Goal: the pressure that brings the mean nearest-neighbour distance of RbGeI3 (cubic perovskite) to 3.20 Å, within 0.01 Å. Each run is a calculation with CHGNet 0.3.0 in the chgnet package. The calculations can be set up at 0, 0.5, 1, 1.5 and 2 GPa, and at no other settings.

I start at 0 GPa, which gives 3.25 Å. The value so far is too high. Since pressure usually brings the atoms closer together, the next run moves to 1 GPa, which gives 3.20 Å. That is close enough to the target of 3.20 Å, and the search stops after two runs.